Target for Ge2TeSe (single layer): film height of 2.885 Å, tolerance 0.005 Å. The setting varied is biaxial strain in its plane. Calculations use vdW-DF-cx in SIESTA. We can compute at -1.5, -0.75, 0, +0.75 and +1.5 %, and at no setting in between.

Run 1: +1.5 %, result 2.807 Å. Starting at an end of the range gave a value that was too low. That leaves settings on one side only. The next run uses +0.75 % and gives 2.828 Å.

Straight-line estimate: −1.29 %. Next run at −1.5 %, the nearest available, returns 2.910 Å. The last two runs put the target at about −0.81 % on a straight line. The closest setting, −0.75 %, gives 2.884 Å. This result is close enough to 2.885 Å, and the search ends.